We look for the biaxial strain in the (001) plane that brings the density of V3GeN (Cmcm) to 6.61 g/cm³, with a tolerance of 0.01 g/cm³. The calculations use PBEsol as implemented in Quantum ESPRESSO 7.5. Runs can be carried out at 0, +1.2, +2.4 and +3.6 % but not in between or beyond these settings.

The search begins at 0 %, with a result of 6.90 g/cm³. It is well established that stretching a crystal usually lowers its density. With the current value too high, the sensible next choice is +1.2 %, and it yields 6.80 g/cm³. A straight line through the last two runs reaches the target at about +3.5 %. The nearest available setting is +3.6 %, which gives 6.62 g/cm³. Since this lies within the tolerance, no further runs are needed.